## Screening of crystals that contain tellurium for a target maximum zone-centre phonon frequency without LO shift

Which of 11 crystals that contain tellurium has a maximum zone-centre phonon frequency without LO shift of 180 cm⁻¹, within 8 cm⁻¹, is determined by calculating the maximum zone-centre phonon frequency without LO shift for one candidate at a time with PBEsol in Quantum ESPRESSO 7.5.

For each candidate, the mean nearest-neighbour distance has been obtained in earlier calculations. The values are as follows.

```
candidate     structure  mean nearest-neighbour distance (Å)
Sr4Te3Se          Pm-3m                               3.2580
BaAl2Te4           I422                               2.7670
AuIrTe2            R-3m                               2.6059
CsKTe      half-Heusler                               3.6704
Cd2TeS            P-4m2                               2.6212
CdTe2              Pa-3                               2.8428
RbYTe2             R-3m                               3.2026
Cs2TeBr6          Fm-3m                               2.9649
MgZnTeSe            R3m                               2.5242
Zn3CdTeS3          P3m1                               2.3855
MgCdTeSe           P3m1                               2.6412
```

Among crystals that contain tellurium, a larger mean nearest-neighbour distance has mostly gone with a lower maximum zone-centre phonon frequency without LO shift in earlier results. The choice of candidate is guided by this. For Sr4Te3Se, the first candidate, a maximum zone-centre phonon frequency without LO shift of 141 cm⁻¹ is obtained. As the last value lies below the target, Cs2TeBr6, with a smaller mean nearest-neighbour distance of 2.9649 Å, follows. It yields 197 cm⁻¹. A linear estimate from the last two results places the target at a mean nearest-neighbour distance near 3.0539 Å. The closest remaining candidate is RbYTe2, at 3.2026 Å, which yields 180 cm⁻¹. The target of 180 cm⁻¹ is met, so this is the crystal that was looked for.